Setting the maximum zone-centre phonon frequency without LO shift of NbRu3 (Cu3Au type): a search over pressure

The question is which pressure brings the maximum zone-centre phonon frequency without LO shift of NbRu3 (Cu3Au type) to 176.25 cm⁻¹, within 1.00 cm⁻¹. Calculations with MACE-MPA-0 in MACE 0.3.16 answer it. The available settings are limited to 0, 2.5, 5, 7.5 and 10 GPa.

Starting at 0 GPa, the calculation gives 157.86 cm⁻¹. The first run used the setting at one end of the range, and its value came out too low. That leaves only the settings on one side, so 5 GPa is tried next. It gives 172.51 cm⁻¹.

The value moved toward the target without reaching it, so the next run goes further, to 7.5 GPa. It gives 179.65 cm⁻¹. The search stops with no accepted setting. The results for 5 GPa and 7.5 GPa, which are neighbouring settings, enclose the target of 176.25 cm⁻¹, but both miss the tolerance. 7.5 GPa gives the nearest value, 179.65 cm⁻¹. A linear estimate places the target near 6.3 GPa.